Calculations with PET-OMat-S in UPET, made for one candidate at a time, are to find which of 8 crystals of space group F-43m that contain hydrogen has an elastic constant C11 of 45 GPa, within 1 GPa.

Earlier calculations give the formation energy of each candidate, as listed below.

```
candidate,formation energy (eV/atom)
BaLiTiH6,-0.22
SrLiTiH6,-0.22
BaTiCuH6,-0.04
CaTiCuH6,-0.06
BaGaCuH6,-0.08
TiCuPbH6,0.23
BaInCuH6,-0.05
BaAlCuH6,-0.15
```

Previous results for crystals of space group F-43m that contain hydrogen show formation energy and elastic constant C11 rising mostly together, those with a higher formation energy having a higher elastic constant C11. This guides the selection.

1. The first candidate is BaInCuH6, whose elastic constant C11 comes out as 79 GPa.
2. Since the value is too high, BaLiTiH6 is chosen next for its lower formation energy of −0.22 eV/atom. It yields 46 GPa.

It is thus the crystal that was looked for.